Finding the thickness of a hydrogen-capped film with (110) faces that gives Si (diamond) a chosen electron affinity

We look for the thickness of a hydrogen-capped film with (110) faces that brings the electron affinity of Si (diamond) to 3.766 eV, allowing a tolerance of 0.040 eV. The calculations use LDA in SIESTA. Calculations are available only at 3.8, 5.8, 7.7 and 9.6 Å, so the answer has to be one of these settings.

The first run, at 9.6 Å, gives 3.856 eV. The first run used a setting at the end of the available range, and its result was too high. Only settings on one side therefore remain, and the next to try is 7.7 Å, which gives 3.750 eV. That is close enough to 3.766 eV, and the search stops after two runs.